Exercise: setting the lattice parameter a of CaO (rock salt) by changing the pressure

In this exercise, we look for the pressure at which CaO (rock salt) has a lattice parameter a of 4.64 Å, to within 0.01 Å. The calculations use PBEsol in Quantum ESPRESSO. The settings you can choose from are 0, 4, 8, 12 and 16 GPa, and nothing in between can be run.

Starting at 0 GPa, we obtain 4.77 Å. We move to 8 GPa, since the value so far is too high and pressure usually shortens the lattice parameters. This run gives 4.67 Å. A linear estimate based on the last two runs points to about 10.4 GPa. We take the nearest available setting, 12 GPa, which gives 4.63 Å. That meets the target of 4.64 Å within the tolerance, and the search ends.